One candidate at a time, PBE calculations in VASP 6.6.1 give the surface energy of 10 films with (001) faces that contain silver, until one reaches 1.01 J/m² within 0.08 J/m².

Earlier calculations provide the mean nearest-neighbour distance for the candidates as follows.

```
candidate	crystal structure	film	mean nearest-neighbour distance (Å)
Al3Ag2(001)	C2/m	10.0 Å	2.676
Ag2Pd(001)	Immm	17.3 Å	2.837
Zr2Ag(001)	I4/mmm	18.2 Å	3.017
Li2Ag5(001)	C2/m	8.6 Å	2.769
CdAg2(001)	Immm	9.0 Å	2.888
Al2CuAg2(001)	Immm	20.4 Å	2.668
Ag2SO4(001)	Fddd	9.2 Å	1.726
Ti2Ag(001)	I4/mmm	6.0 Å	2.883
BaAg2SnSe4(001)	I222	4.3 Å	2.648
Mg2Ag5(001)	C2/m	6.6 Å	2.843
```

Among films with (001) faces that contain silver, a larger mean nearest-neighbour distance mostly goes with a higher surface energy, according to earlier results. This guides the choice of candidates.

Calculation of BaAg2SnSe4(001) comes first and gives 0.22 J/m². Too low. The next candidate, Zr2Ag(001), has a larger mean nearest-neighbour distance of 3.017 Å and gives 2.28 J/m². From the last two results, a linear estimate puts the target at about 2.790 Å in mean nearest-neighbour distance. Among those left, Li2Ag5(001) is nearest at 2.769 Å, and its result is 0.65 J/m². Drawing a straight line through the last two results places the target near a mean nearest-neighbour distance of 2.824 Å. Next is Ag2Pd(001) (2.837 Å), which gives 0.97 J/m². Ag2Pd(001) meets the target of 1.01 J/m² with 0.97 J/m², after four runs.